Below, the pressure is varied for YNbO4 (Cmmm) until its effective hole mass lies within 0.01 mₑ of 2.20 mₑ. The calculations were done in GPAW 26.7.0 with LDA. The atomic positions and cell shapes were taken from a prior relaxation with PBE. Results can be looked up for the settings 0, 2.5, 5 and 7.5 GPa, but not for any intermediate setting.

A first calculation at 0 GPa yields 2.31 mₑ. The first run was made at an extreme setting, and the result was above the target. Only one side of the range is left to try. With 5 GPa the value is 2.20 mₑ. This is within tolerance: 2.20 mₑ at 5 GPa. The search took two runs.